## Searching over the biaxial strain in the (001) plane for a target volume per atom in CrWSi4 (Cmmm)

The task is to find the biaxial strain in the (001) plane at which CrWSi4 (Cmmm) has a volume per atom of 12.1 Å³, within 0.1 Å³. The calculations are carried out with LDA in VASP 6.6.1. The runs are restricted to -1.6, -0.8, 0, +0.8 and +1.6 %, and no other settings can be used.

A first run at 0 % yields 12.5 Å³. Our value is too high. It is known that stretching a crystal usually gives it more volume, so the search continues with -0.8 %. This gives 12.3 Å³. From a straight line through the two most recent points, the target lies near -1.60 %. At -1.6 %, the nearest available setting, the result is 12.1 Å³. This is within the tolerance, so the search stops here.

All of the runs mentioned in this section are set out in the table below, in order of when they were carried out.

| strain (%) | volume per atom (Å³) |
|---|---|
| 0 | 12.5 |
| -0.8 | 12.3 |
| -1.6 | 12.1 |